This search looks for the biaxial strain in the (0001) plane that brings the volume per atom of Al2SbP (R3m) to 24.057 Å³. A deviation of up to 0.060 Å³ is accepted. All runs use PBEsol in VASP 6.6.1. Calculations could be carried out at -1.6, -0.8, 0, +0.8 and +1.6 % and at no other settings.

The starting point is 0 %. It gives 24.625 Å³. The value obtained so far is too high. Since stretching a crystal usually gives it more volume, the search moves to -1.6 %. This run gives 24.061 Å³. The result is within the tolerance. No further runs are needed.